At which pressure does the volume per atom of LaAlO3 (Imma) come to 10.80 Å³, within 0.02 Å³? We answer this with PBEsol calculations in VASP. The available settings are limited to 0, 2, 4 and 8 GPa.

The first run, at 2 GPa, gives 10.68 Å³.

It is known that pressure lowers the volume per atom. With the value too low, the next setting is 0 GPa, and it gives 10.79 Å³.

The result meets the target of 10.80 Å³ within tolerance, and the search is complete.